Let us find the biaxial strain in the (001) plane at which Mg2GeSnN4 (Pc) reaches a mean nearest-neighbour distance of 1.955 Å, to within 0.001 Å. We try settings one at a time, calculating each with VASP at the PBEsol level. Only the settings -1, 0, +1 and +2 % are open to us, so we work with these.

At 0 %, the first calculation gives 1.942 Å. With the result too low, we use a piece of physics: stretching a crystal usually moves its atoms apart. That puts the next setting at +1 %, and the calculation gives 1.948 Å. Using a linear estimate through the last two points gives about +2.2 %. The nearest setting is +2 %, and there the value is 1.955 Å. That is close enough to the target of 1.955 Å, and we can stop.